Which pressure gives NbAlO4 (P2_1/c) a lattice parameter a of 4.7550 Å, within 0.0030 Å? Runs with PBEsol in VASP settle it. You can run the calculation at 0, 3, 6 and 9 GPa, but at no other setting.

Starting point: 6 GPa, giving 4.7739 Å.
So far the result is too high, and pressure usually shortens the lattice parameters. The search therefore moves to 9 GPa and obtains 4.7568 Å.
Done: 9 GPa gives 4.7568 Å, within the tolerance.